Screening crystals of space group Cm for a chosen minimum direct gap

Among 12 crystals of space group Cm, one with a minimum direct gap of 1.281 eV is sought. The tolerance is 0.090 eV. Candidates are calculated one after another with PBE+D3(BJ) in CP2K.

The table shows the formation energy for each candidate. These values were obtained in earlier calculations.

| candidate | formation energy (eV/atom) |
|---|---|
| AlGaInAs3 | -0.2994 |
| Ga2TeSe | -0.4340 |
| Al3In5As4P4 | -0.2856 |
| AlGa3O6 | -2.1399 |
| AlAgBr2Cl2 | -1.1263 |
| MgZn2CdTe4 | -0.5466 |
| Al3In2As4P | -0.3271 |
| AlAuBr2Cl2 | -0.9246 |
| Ga3InO6 | -1.6987 |
| Ga4As3P | -0.3182 |
| Bi4TeSe4O | -0.4422 |
| Sb6Te6Se2S | -0.1575 |

Within crystals of space group Cm, the minimum direct gap is mostly smaller where the formation energy is higher. This rule from earlier results directs the search.

1. The first run is for Ga4As3P. It gives 0.621 eV.
2. Too low a value calls for a lower formation energy. The next candidate is AlAuBr2Cl2, at -0.9246 eV/atom. The result is 1.288 eV.

The tolerance is met. The search ends after two runs.